Candidates for a target substitution energy among selenium-doped crystals

Question: which of 17 selenium-doped crystals has a substitution energy of 7.698 eV, within 0.200 eV? The substitution energy is calculated with PET-OMat-S in UPET, one candidate at a time. For each candidate, the distance to the site's neighbours from earlier calculations is as follows.

```
candidate	crystal structure	defect	mean distance to neighbours (Å)
AlInSbAs	R3m	Se-doped, cell of 28 atoms	2.752
ZnGaNO	Pca2_1	Se-doped, cell of 32 atoms	2.388
Al2SbAs	Cm	Se-doped, cell of 24 atoms	2.648
Hf2S	P6_3/mmc	Se-doped, cell of 24 atoms	2.700
CdGeP2	I-42d	Se-doped, cell of 32 atoms	2.657
CdAg2SiS4	Pmn2_1	Se-doped, cell of 32 atoms	2.292
RbCl	R-3m	Se-doped, +1% biaxial strain in the (111) plane, cell of 32 atoms	3.506
MgAgSb	P4/nmm	Se-doped, cell of 24 atoms	3.060
ZnAg2SiS4	Pc	Se-doped, cell of 32 atoms	2.534
Ga3In3Sb2As4	P3m1	Se-doped, cell of 36 atoms	2.650
IrSbS	Pmn2_1	Se-doped, cell of 24 atoms	2.570
Na2Te	Pnma	Se-doped, cell of 24 atoms	3.183
K2GeAs2	Ibam	Se-doped, cell of 30 atoms	2.656
Si3N4	P31c	Se-doped, cell of 28 atoms	1.968
Sr2AsF	P4/mmm	Se-doped, −3% biaxial strain in the (001) plane, cell of 32 atoms	3.269
InN	zinc blende	Se-doped, cell of 32 atoms	2.605
YSc2InN4	I-4m2	Se-doped, cell of 32 atoms	2.560
```

For selenium-doped crystals, earlier results indicate that the substitution energy is mostly lower when the distance to the site's neighbours is larger. This is used to select candidates.

The first candidate is Se-doped YSc2InN4. Its substitution energy comes out as 2.514 eV. Below target, so the next choice is Se-doped Si3N4, with a smaller distance to the site's neighbours of 1.968 Å. It yields 7.706 eV. This is within the tolerance of the target, so this crystal is the one sought.